## Finding the share of Se replaced by P that gives Se (P3_221) a chosen distance to the site's neighbours

Here the task is to find the share of Se replaced by P that brings the distance to the site's neighbours of Se (P3_221) to 2.383 Å, with a tolerance of 0.006 Å. The runs are done with r2SCAN+D3(BJ) in GPAW. Runs are possible at 0, 3.7, 5.56 and 11.11 %, and at no other settings.

The first run, at 5.56 %, gives 2.280 Å. So far the result is too low, but one point alone does not show the direction. At 0 % I obtain 2.385 Å. This is near enough to 2.383 Å, and the search is finished. For exactly 2.383 Å, interpolation between the runs gives about 0.11 %.